## Mo2TeSe3 (P3m1): adjusting the biaxial strain in the (0001) plane to obtain a set minimum direct gap

Using HSE06@PBE in GPAW, we searched for the biaxial strain in the (0001) plane at which the minimum direct gap of Mo2TeSe3 (P3m1) came to 1.517 eV, within 0.020 eV. The atomic positions and cell shapes came from an earlier relaxation with PBE+D3(BJ). Calculations could be done only for the settings -1.2, 0, +1.2 and +2.4 %, and no values between or beyond these were available.

I started at 0 %, which gave 1.438 eV.

The value was below the target. Since one run could not show the direction, a second run was made at +2.4 %, which gave 1.140 eV.

From a straight line through the two most recent runs, the target lay at about -0.6 %. The next run was made at -1.2 %, the nearest available setting, and gave 1.518 eV.

The result was within the tolerance, and the search ended here after three runs.

Every calculation mentioned so far is shown in the table below, listed in the order in which it was run.

\begin{tabular}{lr}
\hline
strain (\%) & minimum direct gap (eV) \\
\hline
0 & 1.438 \\
2.4 & 1.140 \\
-1.2 & 1.518 \\
\hline
\end{tabular}